For BiSCl (Pnma), the share of Cl replaced by I giving a volume per atom of 25.421 Å³ within 0.200 Å³ is sought by calculation (PBE+D3(BJ), CP2K 2026.2). Available settings for the runs: 0, 25, 50, 75 and 100 %. No other values can be run.

First run at 25 %: 26.756 Å³. Above target. To find the direction, a second run at 0 %: 25.466 Å³. That meets the target 25.421 Å³ within tolerance. Search stopped after two runs.